**Tuning the volume per atom of Ca3SbN (Pm-3m) by strain along [110] under uniaxial stress**

Target: a volume per atom of 22.033 Å³ for Ca3SbN (Pm-3m), within 0.030 Å³. Setting: strain along [110] under uniaxial stress. Method: PBEsol in Quantum ESPRESSO. Calculations are available only at -2, -1, 0, +1 and +2 %.

We start at 0 %. This gives 22.163 Å³. The current result is too high. It is known that stretching a crystal usually gives it more volume. The search therefore moves to −1 %, which gives 22.020 Å³. The tolerance is met, and the search ends here. Interpolated, the setting for exactly 22.033 Å³ is about −0.91 %.